**Biaxial strain in the (10-10) plane needed to reach a target mean nearest-neighbour distance in TiSi3O8 (P3m1)**

The task is to find the biaxial strain in the (10-10) plane at which TiSi3O8 (P3m1) has a mean nearest-neighbour distance of 1.623 Å, to within 0.002 Å. The calculations use rigid-ion Morse in LAMMPS 22 Jul 2025. The runs were limited to 0, +1.5, +3 and +4.5 %, and any answer has to be chosen from among these settings.

We begin at 0 %, where the calculation gives 1.619 Å. The value so far is too low. Since stretching a crystal usually moves its atoms apart, the next setting to try is +3 %, which gives 1.637 Å. Since the target falls between the values at 0 % and +3 %, we try +1.5 %, which lies between them, and obtain 1.629 Å. The search ends without a match. Settings 0 % and +1.5 % sit next to each other and their results enclose 1.623 Å, yet both fall outside the tolerance. The best available choice is 0 %, giving 1.619 Å, and a straight line between the two results would reach the target near +0.6 %.